Candidates among crystals that contain selenium for a required band gap

The question is which of 13 crystals that contain selenium has a band gap of 0.845 eV, within 0.080 eV. Candidates were calculated one after another with PBEsol using GPAW. Prior to these calculations, the structures were relaxed with r2SCAN.

Known values of mean atomic mass for the candidates are given in the table.

| candidate | mean atomic mass (u) |
|---|---|
| BeCd2SeS2 (P3m1) | 63 |
| Ge6Te3SeS2 (Pmmm) | 80 |
| Zn3Hg5Se4S4 (Cm) | 103 |
| Pb10SeS9 (C2/m) | 122 |
| Sc2GeTe2Se2 (I-4m2) | 82 |
| Zn3Cd5Se4S4 (Cm) | 75 |
| Hg4SeS3 (Pmm2) | 122 |
| Cd4SeS3 (Pmm2) | 78 |
| SnSe2O6 (Pa-3) | 41 |
| Zn6Se5S (C2/m) | 68 |
| Pb6Te3SeS2 (Cm) | 147 |
| Li2In2SeS3 (C2) | 52 |
| MgAu2SiSe3S (Cm) | 89 |

Earlier results for crystals that contain selenium show that those with a higher mean atomic mass mostly have a smaller band gap. This relation was used to guide the choice of candidates. For Pb10SeS9, the first candidate, the calculation gave 0.360 eV. This result is too low, so a candidate with a lower mean atomic mass was taken next: MgAu2SiSe3S, with a mean atomic mass of 89 u. It gave 0.219 eV. The result for MgAu2SiSe3S moved away from the target, contrary to the rule of thumb, so the mean atomic mass does not alone determine the outcome. The search was continued. As the value fell short of the target, BeCd2SeS2, whose mean atomic mass is lower at 63 u, was calculated next and gave 0.814 eV. Since the result corresponds to the target of 0.845 eV, this crystal was taken as the one sought.